There are 12 crystals of three elements to choose from. We want one whose longitudinal speed of sound is 5.2 km/s, to within 0.2 km/s. The longitudinal speed of sound is calculated for each candidate in turn, with the unnamed plane-wave code at the PBE level. The mean atomic mass is already known for every candidate. It is listed below.

```
candidate          mean atomic mass (u)
SrPbCl4 (R-3m)                     72.8
AlW3C2 (P6_3/mmc)                 100.4
SnPb2Se3 (P-3m1)                  128.3
TiTaN2 (Imm2)                      64.2
Ga2PN (P3m1)                       46.1
Fe4Co3Ni (I4/mmm)                  57.4
V2SiC (P4/mmm)                     35.5
Sb2Te2S (P2_1/m)                  106.2
Hf2GeN4 (I-42d)                    69.4
Ba3EuO4 (Pm-3m)                    78.5
ScInN2 (P4/nmm)                    46.9
AlRu4Ge3 (Im-3m)                   81.1
```

Earlier results for crystals of three elements show a trend. Those with a higher mean atomic mass mostly have a lower longitudinal speed of sound. We use this to guide the choice.

We start with Sb2Te2S. The result is 2.0 km/s.

Since the value is too low, we look for a lower mean atomic mass. Fe4Co3Ni has 57.4 u. It gives 5.8 km/s.

Drawing a straight line through the last two results gives a mean atomic mass of about 65.1 u. We pick TiTaN2, whose mean atomic mass of 64.2 u is closest. It gives 7.3 km/s.

With TiTaN2, the value moved away from the target. This shows that the mean atomic mass is only a rough guide. Since the value is too high, we look for a higher mean atomic mass. AlW3C2 has 100.4 u. It gives 5.3 km/s.

This crystal matches the target within the tolerance. The search is done.